Dependence of the volume per atom of Sr3HfTiO7 (I4mm) on biaxial strain in the (110) plane

This entry determines the biaxial strain in the (110) plane at which the volume per atom of Sr3HfTiO7 (I4mm) reaches 13.45 Å³, within 0.04 Å³, using r2SCAN calculations in VASP. Runs exist for -2, -1, 0, +1 and +2 % only.

A first calculation at 0 % returns 13.84 Å³. Given that stretching a crystal usually gives it more volume, and that the present result is too high, the search continues with -1 %. The value there is 13.66 Å³. The last two runs, joined by a straight line, point to roughly -2.2 %. -2 % is the closest setting available and yields 13.48 Å³. That result meets the target of 13.45 Å³ within the tolerance, so no further runs are needed.